The density of Fe2PO5 (I4_1/amd) as a function of the biaxial strain in the (001) plane

The task is to find the biaxial strain in the (001) plane that brings the density of Fe2PO5 (I4_1/amd) to 3.979 g/cm³, within 0.008 g/cm³. Each run is a calculation with MACE-MPA-0 in MACE. Calculations are available only at the following settings: -2, -1, 0, +1 and +2 %.

We begin at 0 %. The result is 3.963 g/cm³.

So far the result is too low. It is known that stretching a crystal usually lowers its density. The search therefore moves to −1 %. The value there is 4.004 g/cm³.

Neither −1 % nor 0 % gives a result within the tolerance, although the target of 3.979 g/cm³ lies between them. No other setting lies in between. The closest result is 3.963 g/cm³, from 0 %. A straight line between the two points meets the target near −0.4 %.